Among 9 crystals of space group Cmmm, I searched for a density of 9.57 g/cm³ within 0.20 g/cm³, running PBE in the unnamed plane-wave code for one candidate at a time. The mean atomic mass of each candidate is already known:

```
candidate,mean atomic mass (u)
Al3BSb2,55.88
AlC,19.50
BeS,20.54
Pb,207.20
Bi2Se3,130.97
Ca5GeN2,37.63
CaS2,34.73
Sn3PbS4,86.45
ZnSn2N2,66.16
```

Earlier results for crystals of space group Cmmm show that those with a higher mean atomic mass mostly have a higher density. That guides the choice here.

ZnSn2N2 first: 4.41 g/cm³.

Too low, so next a crystal with a higher mean atomic mass: Pb (207.20 u), which gives 9.65 g/cm³.

This crystal meets the target within the tolerance. Total: two runs.